# Setting the volume per atom of GePb3 (P-4m2) with the pressure: a worked example

Which pressure gives GePb3 (P-4m2) a volume per atom of 33.73 Å³? We accept any result within 0.10 Å³. To find out, we run PET-OMAD-S calculations in UPET. Only the following settings can be chosen for a run: 0, 1, 2 and 3 GPa.

At 0 GPa, the first calculation yields 36.40 Å³. The current value is too high. Here the physics helps, since pressure lowers the volume per atom. The next setting is therefore 2 GPa. It gives 34.56 Å³. A linear estimate from the last two runs points to about 2.9 GPa. We cannot use that exact value. The closest setting is 3 GPa, and it gives 33.80 Å³. This is within the tolerance. So the search stops here.